### The strain along [100] under uniaxial stress at which Li2CuW2O8 (P-1) reaches a set density

The density of Li2CuW2O8 (P-1) depends on the strain along [100] under uniaxial stress. The aim is a value of 6.64 g/cm³, within 0.01 g/cm³. The runs use PBE in VASP 6.6.1. Calculations are available only at -3, -1.5, 0, +1.5 and +3 %.

A first calculation at 0 % yields 6.50 g/cm³.

A result that is too low calls for a change of setting. The change is chosen because stretching a crystal usually lowers its density. -1.5 % is taken next. It yields 6.57 g/cm³.

The last two runs define a straight line. It meets the target at about -3.0 %. The next run is at -3 %, the nearest available setting, and gives 6.64 g/cm³.

This value is close enough to the target. The search is complete.